Finding the biaxial strain in the (0001) plane that gives GaIn3Se2S2 (P3m1) a wanted minimum direct gap

Using LDA in SIESTA 5.4.2, the minimum direct gap of GaIn3Se2S2 (P3m1) is calculated at several values of the biaxial strain in the (0001) plane until it comes to 0.70 eV, within 0.03 eV. These values rest on structures relaxed earlier with PBE+D3(BJ). Only the following settings can be run: -4.5, -3, -1.5 and 0 %.

Run 1 is at 0 %. It gives 0.42 eV.

First run: extreme setting, value too low. Only the settings on one side remain, so -1.5 % comes next. Result: 0.71 eV.

The result falls within the tolerance. No further runs are needed.